Target: a mean nearest-neighbour distance of 2.594 Å ± 0.002 Å for Hf2NiPtGe2 (P-4m2). Parameter varied: biaxial strain in the (001) plane. Method: PBE, VASP. Calculations can be carried out at the following settings only: -1, 0, +1 and +2 %.

Run 1, at 0 %, gives 2.576 Å.

The current result is too low. It is known that stretching a crystal usually moves its atoms apart, so the search moves to +2 %, where the value is 2.599 Å.

The target is bracketed by the runs at 0 % and +2 %. A run at +1 %, inside that range, gives 2.587 Å.

Settings +1 % and +2 % are neighbours, and the target of 2.594 Å lies between their results. Neither result is acceptable. The closest is that for +2 %, namely 2.599 Å, and linear interpolation between the two suggests the target would be met at about +1.6 %.